### Tuning the band gap of SiGeO4 (Cmmm) through the strain along [010] under uniaxial stress

The question was what strain along [010] under uniaxial stress brings the band gap of SiGeO4 (Cmmm) to 6.217 eV, give or take 0.020 eV. I searched for the answer with r2SCAN0 in VASP. The crystal structures I started from were relaxed with PBEsol. Of all the settings, only 0, +1, +2 and +3 % are open to me for runs.

I began with 0 %, which gave 6.418 eV. The value from my first run was too high, and that run had used the last setting available in that direction. That left one side only, so I tried +1 % and got 6.313 eV.

The last two runs, joined by a straight line, point to about +1.9 %. I went with +2 %, the closest I could do, which gave 6.210 eV. This is close enough to 6.217 eV, and the search ended with that run.